Finding a crystal with a chosen effective electron mass among crystals of space group P31m that contain phosphorus

This search covers 8 crystals of space group P31m that contain phosphorus. The target is an effective electron mass of 0.071 mₑ, within 0.010 mₑ, calculated with PBEsol in the unnamed code for one candidate at a time. From earlier calculations, the candidates have the following values of minimum direct gap.

```
candidate      minimum direct gap (eV)
B6PN5                            3.405
Al3In3SbAs3P2                    0.726
B6Sb5P                           1.002
Ga6PN5                           1.302
Al6PN5                           3.138
Al5InP6                          2.084
GaIn5P6                          0.723
AlGa2In3P6                       0.961
```

The choice is guided by earlier results for crystals of space group P31m that contain phosphorus: in these, a larger minimum direct gap mostly accompanies a larger effective electron mass. The first candidate is Ga6PN5, whose effective electron mass comes out as 0.149 mₑ. The value lies above the target. The next candidate has a smaller minimum direct gap: Al3In3SbAs3P2, at 0.726 eV, which gives 0.069 mₑ. This crystal is the one sought, and the search ends here.